At which biaxial strain in the (001) plane does the density of Sc2AlN3 (Immm) reach 4.361 g/cm³? A deviation of 0.020 g/cm³ is allowed. The runs use r2SCAN+rVV10 in VASP. The settings at which a calculation may be performed are restricted to -3, -1.5, 0, +1.5 and +3 %.

The first result is 4.217 g/cm³. It comes from the run at 0 %. So far the result was too low. It is known that stretching a crystal usually lowers its density. That pointed to -1.5 % as the next setting. The run gave 4.317 g/cm³.

The value moved toward the target. It did not reach it. A run at -3 %, further in the same direction, gives 4.418 g/cm³. Result: no setting fits. The neighbours -3 % and -1.5 % straddle the target of 4.361 g/cm³. Both miss it by more than the tolerance. The closer value is 4.317 g/cm³, for -1.5 %. A straight line between the two results reaches the target at about -2.2 %.